A search by volume per atom among crystals of space group P6_3/mmc

Question: which of 13 crystals of space group P6_3/mmc has a volume per atom of 14.6 Å³, within 0.7 Å³? The volume per atom is calculated with PBE in VASP 6.6.1, one candidate at a time. Candidates and their known mean atomic mass:

<table>
<tr><th>candidate</th><th>mean atomic mass (u)</th></tr>
<tr><td>LiTa3</td><td>137.4</td></tr>
<tr><td>BiTe3</td><td>147.9</td></tr>
<tr><td>NiCu2</td><td>61.9</td></tr>
<tr><td>Si3Sn2</td><td>64.3</td></tr>
<tr><td>Al2Rh</td><td>52.3</td></tr>
<tr><td>AgPdCl3</td><td>64.1</td></tr>
<tr><td>MgH</td><td>12.7</td></tr>
<tr><td>ZnGeN</td><td>50.7</td></tr>
<tr><td>VBe3</td><td>19.5</td></tr>
<tr><td>TlB</td><td>107.6</td></tr>
<tr><td>KGe3Pb</td><td>92.8</td></tr>
<tr><td>NaHfO</td><td>72.5</td></tr>
<tr><td>Hf3Ti</td><td>145.8</td></tr>
</table>

Earlier data on crystals of space group P6_3/mmc help here. Those with a higher mean atomic mass tend to have a larger volume per atom. So the mean atomic mass points to the next candidate.

First candidate: NaHfO, giving 19.1 Å³.

Since the result is too high, the next candidate has a lower mean atomic mass. This is ZnGeN, with 50.7 u. Its result: 13.3 Å³.

A straight line through the last two results puts the target at a mean atomic mass of about 55.6 u. Of the candidates left, Al2Rh comes nearest, at 52.3 u. It gives 14.5 Å³.

This is the crystal that was sought.